The task is to pick from 14 crystals that contain yttrium one whose band gap is 6.936 eV, to within 0.200 eV. I run HSE06@PBE calculations in GPAW 26.7.0 for one candidate after another. I took the crystal structures from earlier relaxations with r2SCAN.

The mean atomic mass of each candidate is already known and listed below.

| candidate | mean atomic mass (u) |
|---|---|
| Y2O3 (Ia-3) | 45.2 |
| Y2AlInO6 (R3) | 41.6 |
| YTaO4 (P2_1) | 55.6 |
| YTlTe2 (I4/mcm) | 137.1 |
| LaY2AlO6 (R3) | 44.0 |
| YTaO4 (P2/c) | 55.6 |
| YHfNO2 (Pmma) | 62.7 |
| Cs2YAgBr6 (Fm-3m) | 94.2 |
| Y2Hf2O7 (C2/m) | 58.8 |
| Y3AlO6 (R-3) | 39.0 |
| YIn4N5 (I4/m) | 61.8 |
| YB3O6 (Ibam) | 21.7 |
| Y2GaInS6 (P-6m2) | 55.5 |
| LaLu2YO6 (Pm) | 67.4 |

I choose using a trend from earlier results for crystals that contain yttrium: where the mean atomic mass is higher, the band gap is mostly smaller.

The first candidate is LaY2AlO6. Its band gap is 5.779 eV. The value is too low, so the next candidate is YB3O6, with a lower mean atomic mass of 21.7 u. It yields 7.033 eV. With this I have found the crystal for the target of 6.936 eV after two runs.